For Ba2SrTi3O9 (Cmmm), we look for the biaxial strain in the (001) plane that brings the volume per atom to 13.150 Å³, allowing a tolerance of 0.030 Å³. Each run is a calculation with MACE-MPA-0 in MACE. The calculations are limited to a fixed set of settings, namely -2, -1, 0, +1 and +2 %, and no values in between are available.

The first calculation is done at 0 %. It gives 12.824 Å³. The value so far is too low. Since stretching a crystal usually gives it more volume, the next setting should lie on the side this indicates, and so we take +1 %, which gives 12.984 Å³. If we draw a straight line through the last two points, it meets the target near +2.0 %. We take +2 %, the closest setting we have, and obtain 13.150 Å³. The result is close enough to the target of 13.150 Å³, and no further runs are needed.